For Si5Sn (P3m1), where does the density hit 2.46 g/cm³, to within 0.03 g/cm³, as we vary the share of Sn replaced by C? We find out with PBE in the unnamed code. Keep in mind, though, that runs are possible at 0, 25, 50, 75 and 100 % and nowhere in between.

Beginning at 50 %, the result is 2.93 g/cm³. That's above the target. Since one run can't tell us the direction, we add a run at 25 %, which gives 3.07 g/cm³. Since the value moved away from the target, we go to the other side, at 75 %, and the result is 2.71 g/cm³. Since the last step went the right way without reaching the target, 100 % is next, and it gives 2.48 g/cm³. That is close enough, and with four runs made the search is finished.